### On the share of Bi replaced by Sb needed for a given maximum zone-centre vibration frequency in SrHfBi6 (P4/mmm)

Which share of Bi replaced by Sb gives SrHfBi6 (P4/mmm) a maximum zone-centre vibration frequency of 107 cm⁻¹, within 1 cm⁻¹, is determined here by calculations with PET-OMat-S in UPET. Runs could be performed at 0, 33.3, 66.7, 83.3 and 100 % and at no other settings.

At 66.7 %, the first run yields 110 cm⁻¹.

A second run at 83.3 % is needed, because the value is too high and one run does not reveal which way to move. It gives 112 cm⁻¹.

On a straight line through the two latest results, the target falls at about 42 %, and the run at 33.3 %, the nearest available setting, gives 105 cm⁻¹.

No setting met the target. The neighbouring settings 33.3 % and 66.7 % bracket the target of 107 cm⁻¹, but neither result falls within the tolerance. The closer of the two is 33.3 %, with 105 cm⁻¹, and a straight line between the two results reaches the target at about 47 %.

For reference, the following table gathers every run described above in the sequence in which it was made.

```
share replaced (%)  max. vibration at Γ (cm⁻¹)
66.7                                       110
83.3                                       112
33.3                                       105
```